Calculations with LDA in the unnamed code show at which share of As replaced by P the longitudinal speed of sound of PdAs2 (C2/c) comes to 5.655 km/s, within 0.050 km/s. The calculations can be done at 0, 25, 50 and 75 % only.

A first run at 50 % gives 5.244 km/s.
The result falls short of the target. We need a second point to find the direction. At 75 % we get 5.647 km/s.
The value falls within the tolerance. The search took two runs in all.